Finding the pressure that gives ZrHfSi2O8 (I-4m2) the wanted lattice parameter c

The goal is a lattice parameter c of 5.90 Å for ZrHfSi2O8 (I-4m2), within 0.01 Å. We vary the pressure and calculate each setting with WC in SIESTA. The workflow accepts only 0, 5, 10, 15 and 20 GPa as settings, so the answer has to come from this list.

Our first run uses 5 GPa and returns 5.96 Å. So far the result is too high. We know that pressure usually shortens the lattice parameters, so the next run uses 10 GPa and gives 5.93 Å.

The linear estimate from the last two runs points to about 15.0 GPa, so we run the nearest setting, 15 GPa, and get 5.90 Å. This meets the target of 5.90 Å within the tolerance, which ends the search after three runs.